At which biaxial strain in the (010) plane does NbRuO4 (Cmmm) reach a strain normal to the plane of -0.359 %, within 0.050 %? We settle this with r2SCAN calculations done in VASP. The available settings are -1, -0.5, +0.5 and +1 %, and any answer must come from this list.

The first run, at -1 %, gives 0.470 %. Our current value was too high. Physics helps here: a crystal that is stretched in a plane usually gets thinner across it. That fixes the side of the next setting, +0.5 %, and the run there gave -0.230 %. Taking a straight line through the last two runs, we expect the target near +0.78 %. The run at +1 %, the nearest setting available, gives -0.460 %. We stopped here with no setting inside the tolerance. The results for +0.5 % and +1 %, two neighbouring settings, lie on either side of -0.359 %. The closest is +1 % with -0.460 %, and a straight line between the two points reaches the target near +0.78 %.